Among 10 crystals that contain oxygen, we look for one with a minimum direct gap of 4.005 eV, to within 0.100 eV. Each candidate is calculated in turn with HSEsol, using VASP. For the structures themselves we relied on a previous relaxation with PBE. Each candidate's mean atomic mass is known in advance. Here they are.

| candidate | mean atomic mass (u) |
|---|---|
| HfSnO4 (Cmmm) | 60.20 |
| SnPbO3 (P4mm) | 74.78 |
| Si2SnO6 (C222) | 30.10 |
| BSbO4 (P3_121) | 32.76 |
| SiO2 (Fd-3m) | 20.03 |
| Ba2ZrPbO6 (P4/mmm) | 66.91 |
| SnO2 (P6_222) | 50.24 |
| AgBiO2 (P6_3/mmc) | 87.21 |
| TiSnPb2O6 (Amm2) | 67.70 |
| ZrGeSn2O8 (Pmm2) | 44.11 |

Earlier results for crystals that contain oxygen show that those with a higher mean atomic mass mostly have a smaller minimum direct gap, and this guides the choice.

For SnPbO3, the first candidate, the minimum direct gap is 3.301 eV. The result falls short of the target. Next comes Ba2ZrPbO6, with a lower mean atomic mass of 66.91 u, and it gives 1.714 eV. The result for Ba2ZrPbO6 went against the rule of thumb, away from the target. This shows the mean atomic mass is not the whole story, and the search continues. Since the value is too low, we pick a candidate with a lower mean atomic mass. That is BSbO4, at 32.76 u, which yields 4.066 eV. With this crystal the target of 4.005 eV is met, and the search ends after three runs.